Locating the share of Mg replaced by Zn that yields a desired shear modulus for MgF2 (rutile)

For MgF2 (rutile), we vary the share of Mg replaced by Zn until the shear modulus matches 38.5 GPa to within 0.8 GPa, calculated with PBEsol in VASP 6.6.1. Calculations are available only at 0, 25, 50, 75 and 100 %.

The search begins at 0 %, with a result of 51.7 GPa. The opening run at the edge of the range produced a value that is too high. With one side excluded, the search continues at 50 %, which yields 42.2 GPa. Drawing a straight line through the last two results points to about 69 %. The run at 75 %, closest to this, gives 38.7 GPa. The result is close enough to the target of 38.5 GPa, so no further runs are needed.